The aim of this part is to find the pressure at which the volume per atom of ZrPbSeO2 (P4/mmm) reaches 18.59 Å³, to within 0.08 Å³, using PBE calculations in CP2K. Only the settings 0, 2.5, 5, 7.5 and 10 GPa were available for the runs.

I started with a run at 0 GPa, which gives 19.48 Å³. It is known that pressure lowers the volume per atom. As the current value was too high, this pointed towards 2.5 GPa, and that run returned 19.00 Å³.

Drawing a straight line through the last two results, the target would be reached at about 4.6 GPa. The closest setting available is 5 GPa, and it gives 18.57 Å³. This value is sufficiently close to the target, and so no further runs were needed.

To give a complete picture, the runs are set out below in the same order in which they were made.

```
pressure (GPa)  volume per atom (Å³)
0                              19.48
2.5                            19.00
5                              18.57
```